## Search over the shear strain between [001] and [100] for a target minimum direct gap of Ta2O5 (Cmmm)

To locate the shear strain between [001] and [100] giving a minimum direct gap of 3.170 eV (within 0.008 eV) for Ta2O5 (Cmmm), a series of r2SCAN+rVV10 calculations was run in VASP. Prior to these calculations, the structures were relaxed with HSE06. The grid of settings comprised 0, +1.8, +3.6 and +5.4 % only.

The first run, at 0 %, gave 3.326 eV. Since the result from the extreme setting used first was too high, all remaining candidates lay on one side of it. The run with +3.6 % followed and yielded 3.231 eV. From the last two points, a linear estimate put the target at roughly +5.9 %. The closest setting, +5.4 %, was used next and gave 3.171 eV. The value was within the tolerance, and the search was complete after three runs.